The aim is to find the thickness of a film with (100) faces that brings the density of states near the Fermi level of WMoSi4 (C2/m) to 0.444 states/eV per atom, to within 0.040 states/eV per atom. Calculations use PBE in GPAW. Only the settings 3.9, 7.9, 11.8 and 15.7 Å are available for runs.

First, at 7.9 Å: 0.553 states/eV per atom. This lies above the target. A second run at 11.8 Å sets the direction and gives 0.430 states/eV per atom. This lies within the tolerance of the target, so the search ends after two runs.